At which pressure does the mean nearest-neighbour distance of CdTe (zinc blende) reach 2.756 Å, within 0.004 Å? This was determined with r2SCAN+rVV10 calculations in VASP. Runs are restricted to 0, 1, 2 and 4 GPa.

Starting at 1 GPa, the calculation yields 2.806 Å. The value obtained so far is too high. Since pressure usually brings the atoms closer together, the next run uses 4 GPa, which gives 2.754 Å. Since this is within the tolerance, no further runs are needed, and the search is complete after two runs.